Finding a target minimum direct gap among crystals with the wurtzite structure

Among 9 crystals with the wurtzite structure, we look for one with a minimum direct gap of 1.89 eV, within 0.10 eV. We calculate candidates one by one with TPSS in VASP. The calculations start from crystal structures that PBEsol has already relaxed. For each candidate, the table gives the known mean atomic mass.

| candidate | mean atomic mass (u) |
|---|---|
| GaSb | 96 |
| CdTe | 120 |
| CuH | 32 |
| ZnTe | 96 |
| BP | 21 |
| MgTe | 76 |
| AlN | 20 |
| BN | 12 |
| GaN | 42 |

Earlier results for crystals with the wurtzite structure show that those with a higher mean atomic mass mostly have a smaller minimum direct gap. We use this to guide the choice.

Our first choice, GaSb, yields 0.18 eV.

Since the value lies below the target, we move to a lower mean atomic mass and take GaN, at 42 u. It yields 1.88 eV.

So this is the crystal we want. The search takes two runs in total.